A crystal with a specified formation energy from among crystals of space group Cm

Calculations with SIESTA at the vdW-DF-C09 level were carried out candidate by candidate to find which of 11 crystals of space group Cm has a formation energy of -2.077 eV/atom within 0.050 eV/atom.

The volume per atom of each candidate is known from earlier calculations and is listed in the following table.

```
candidate     volume per atom (Å³)
AlGaIn3N5                     13.8
Al7InAs3P5                    22.4
GaSb3Te2Se3S                  26.8
MgZn2O3                       11.9
YAl3P4                        23.1
WMoTe2S2                      20.9
GaInBiAs                      30.4
ScGa5N6                       12.1
YGa5N6                        12.6
GaSb3Te2Se4                   27.3
Zr2TeSe2S                     25.2
```

In earlier results for crystals of space group Cm, crystals with a larger volume per atom mostly had a higher formation energy as well, which guides the selection here. The search starts with WMoTe2S2, which yields a formation energy of -0.552 eV/atom. The value lies above the target, and the next candidate, MgZn2O3, has a smaller volume per atom of 11.9 Å³. It yields -2.046 eV/atom. With this result, the search has found the crystal it was looking for, after two runs.